Biaxial strain in the (001) plane and the band gap of Zr3HfO8 (P-4m2)

We search for the biaxial strain in the (001) plane that brings the band gap of Zr3HfO8 (P-4m2) to 4.06 eV within 0.03 eV, using PBEsol in GPAW 26.7.0. The setup permits calculations at -3, -1.5, 0, +1.5 and +3 % and at no other settings.

Starting at −1.5 %, the result is 4.14 eV.

That is too high, and one run does not show which way to go, so the second run uses 0 %. It gives 4.07 eV. This is close enough to 4.06 eV to meet the tolerance, so no further runs follow.